Screening crystals that contain lithium by Fermi velocity

The question now is which of 16 crystals that contain lithium has a Fermi velocity of 9.2 ×10⁵ m/s, to within 0.3 ×10⁵ m/s. I calculate the Fermi velocity with LAK in VASP, one candidate at a time. The table below lists the volume per atom of every candidate, taken from earlier calculations.

| candidate | structure | volume per atom (Å³) |
|---|---|---|
| Li2AlPd | F-43m | 14.36 |
| Li2GaPt | F-43m | 14.04 |
| LiBi | P4/mmm | 25.65 |
| LiMg2Tl | Heusler | 21.20 |
| LiTiO2 | P4/mmm | 8.85 |
| LiMg2Zn | Heusler | 18.13 |
| LiNi | CsCl type | 11.50 |
| Li2AuGe | F-43m | 15.19 |
| LiAl2Pd | Heusler | 14.24 |
| Li2GaAu | F-43m | 15.30 |
| LiNiO2 | P4/mmm | 7.94 |
| Li2AlRh | F-43m | 13.48 |
| LiMg2Ga | Heusler | 18.34 |
| Li2GaIr | F-43m | 13.46 |
| LiCu | CsCl type | 12.95 |
| Li3Si | Cu3Au type | 15.20 |

Earlier results tell me that, for crystals that contain lithium, the Fermi velocity mostly follows the volume per atom. This guides which candidate I try next.

My first choice is LiAl2Pd, with a result of 11.3 ×10⁵ m/s.

That is too high, so I turn to a crystal with a smaller volume per atom: LiNi, at 11.50 Å³. It gives 4.8 ×10⁵ m/s.

From a linear estimate based on the last two results, the target should lie near a volume per atom of 13.35 Å³. The closest remaining candidate is Li2GaIr (13.46 Å³). It gives 8.7 ×10⁵ m/s.

Drawing a straight line through the two latest points, I expect the target at a volume per atom of about 13.71 Å³. I take Li2AlRh, at 13.48 Å³, the nearest one left, and obtain 8.2 ×10⁵ m/s.

The rule of thumb does not hold for Li2AlRh, whose result moved away from the target. Evidently the volume per atom is not everything. The search goes on. Since the value lies below the target, I choose a crystal with a larger volume per atom. This is Li2GaPt (14.04 Å³), which gives 9.1 ×10⁵ m/s.

That is within the tolerance, so this is the crystal I was looking for.